# Crystals that contain cobalt with a desired maximum atomic spin moment

Which of 12 crystals that contain cobalt has a maximum atomic spin moment of 2.72 μB, within 0.08 μB? We calculate the maximum atomic spin moment one candidate at a time with PBEsol in GPAW with local orbitals. Geometries come from an earlier relaxation with PBE.

The density of states near the Fermi level of each candidate is known from earlier calculations, as listed below.

\begin{tabular}{lrr}
\hline
candidate & structure & DOS within 0.2 eV of the Fermi level (states/eV per atom) \\
\hline
Mn2FeCo & P4mm & 1.009 \\
Fe2Co3Pt3 & P-4m2 & 0.828 \\
CoRu & CsCl type & 1.800 \\
K2FeCoSe4 & C2 & 0.485 \\
FeCo & CsCl type & 0.814 \\
CoGe2TeO6 & Fm-3m & 0.653 \\
MnCoPI & P3m1 & 0.632 \\
CoPb2TeO6 & Fm-3m & 0.723 \\
CoCu3 & Fm-3m & 1.464 \\
Cd2CoTeO6 & Fm-3m & 0.602 \\
BeCo & CsCl type & 0.921 \\
TiCo & CsCl type & 0.982 \\
\hline
\end{tabular}

The choice is guided by earlier results for crystals that contain cobalt: those with a higher density of states near the Fermi level mostly have a smaller maximum atomic spin moment.

First, BeCo is calculated: 0.40 μB. The result falls short of the target. Next is K2FeCoSe4, with a lower density of states near the Fermi level of 0.485 states/eV per atom, which yields 2.71 μB. This is the crystal sought, found after two runs.